The search covers 12 single layers that contain selenium, looking for a minimum direct gap of 0.34 eV give or take 0.05 eV. Each candidate is calculated in turn, with PBEsol in the unnamed code. The table lists the mean nearest-neighbour distance for each candidate, taken from earlier calculations.

| candidate | mean nearest-neighbour distance (Å) |
|---|---|
| InSe | 2.640 |
| Hf3SeS5 | 2.538 |
| Sb2As2Te2SeS3 | 2.551 |
| ScInTeSe2 | 2.743 |
| Bi2Sb2Te5Se | 3.010 |
| Sc2In2Te5Se | 2.809 |
| In4TeSe2S | 2.623 |
| In2SbAsTe3Se3 | 2.721 |
| ScAsTeSe2 | 2.716 |
| Sc3AsTe5Se | 2.750 |
| Al4TeSe2S | 2.429 |
| Ga4TeSe2S | 2.437 |

Among single layers that contain selenium, a larger mean nearest-neighbour distance has mostly gone with a smaller minimum direct gap in earlier results. The search uses this as a guide, within single layers that contain selenium.

Starting with In2SbAsTe3Se3, the result is 0.71 eV. Above the target, so the search moves to a larger mean nearest-neighbour distance. Sc2In2Te5Se, with 2.809 Å, gives 0.31 eV. This is the crystal that was looked for, so the search ends here.